Matching a required effective hole mass within a set of crystals of three elements

This entry documents a search among 12 crystals of three elements for an effective hole mass of 1.22 mₑ (tolerance 0.07 mₑ), evaluating candidates individually with PBEsol in Quantum ESPRESSO. The minimum direct gap of each candidate is known from earlier calculations and is listed below.

```
candidate  structure  minimum direct gap (eV)
Si3Ge3N8          P3                     3.25
BaSrO4          I422                     2.52
Sc4InN5         Immm                     0.74
NaAgBr2       P4/mmm                     2.51
Ge2Pb3Te5       R-3m                     0.50
SrIn2Se4        Cccm                     1.75
TiSiO4          Pmmm                     1.25
Al4As3P          R3m                     1.98
Hf3TiO8        Pm-3m                     1.59
ScTaO4         I-4m2                     3.02
Ba3SeS2        P-6m2                     2.13
MgNb2O6     P2_12_12                     3.01
```

In earlier results for crystals of three elements, the effective hole mass was mostly larger when the minimum direct gap was larger. This tendency is used to select among the candidates.

For ScTaO4, the first crystal calculated, the effective hole mass is 1.74 mₑ. The value is above the target. Next comes a crystal with a smaller minimum direct gap: NaAgBr2, at 2.51 eV. Its result is 0.57 mₑ. The straight line through the two most recent results reaches the target at a minimum direct gap of about 2.79 eV. MgNb2O6, whose minimum direct gap of 3.01 eV is nearest, yields 2.61 mₑ. On a straight line through the last two points, the target corresponds to a minimum direct gap of approximately 2.67 eV. The nearest remaining crystal, BaSrO4 (2.52 eV), gives 1.26 mₑ. The search therefore ends with this crystal, having required four runs in total.